The question addressed here is at which biaxial strain in the (0001) plane the minimum direct gap of MgZnO2 (R-3m) equals 3.60 eV to within 0.01 eV. Calculations with rSCAN in GPAW are used to answer it. The calculations used structures previously relaxed with PBE. The available runs are restricted to the settings -2.4, -1.6, -0.8 and 0 %.

At 0 %, the first run yields 3.44 eV.

Because the initial run was made at the extreme setting and its value was too low, the search could continue in one direction only. At -1.6 % the value is 3.54 eV.

A straight line through the last two runs reaches the target at about -2.56 %. The nearest available setting is -2.4 %, which gives 3.59 eV.

The value is within the tolerance of the target, so the search stops here, after three runs in total.